The question is which of 16 films with (110) faces reaches an ionisation energy of 6.6 eV, to within 0.1 eV. Each candidate is calculated separately with PBE+D3(BJ), using CP2K 2026.2. All structures had first been relaxed with PBE. The properties were then calculated with another method.

Each candidate's band gap is known from earlier calculations. The values are:

```
candidate,crystal structure,film,band gap (eV)
Li5Zn7In2P7(110),–,"14 Å, In at the surface",0.8
SrS(110),rock salt,12.9 Å,2.2
Tl2AsP(110),–,"9 Å, P at the surface",0.4
CsKSnCl6(110),F-43m,11.1 Å,2.6
Na6Cu2HgO6(110),–,"7 Å, Cu at the surface",0.3
SrCa2F6(110),Immm,6.5 Å,6.5
SiO2(110),C222_1,13.2 Å,1.7
InP(110),zinc blende,8.4 Å,1.2
AgGaS2(110),I-42d,6.1 Å,1.9
BAs(110),zinc blende,20.4 Å,0.4
Mg2As2O7(110),C2/m,5.2 Å,3.0
GaSb(110),zinc blende,8.8 Å,0.5
Ba2S3(110),I4_1md,8.6 Å,2.1
Ga5Sb3As2(110),–,"11 Å, As at the surface",0.4
Cs2PbCl6(110),Fm-3m,7.7 Å,1.8
GaN(110),zinc blende,8.0 Å,1.4
```

For films with (110) faces, earlier results give a useful rule: when the band gap is larger, the ionisation energy is mostly higher too. The choice below follows this rule.

The first candidate is CsKSnCl6(110). Its ionisation energy comes out as 7.3 eV.

This is too high, so the next candidate should have a smaller band gap. We take Cs2PbCl6(110), whose band gap is 1.8 eV. It gives 7.3 eV.

The result is above the target. The next choice is a crystal with a smaller band gap: InP(110), at 1.2 eV. It gives 5.3 eV.

Linear estimate from the last two results: band gap about 1.6 eV. The nearest remaining candidate, SiO2(110) at 1.7 eV, gives 6.6 eV.

This crystal meets the target of 6.6 eV within the tolerance. The search ends here, after four runs.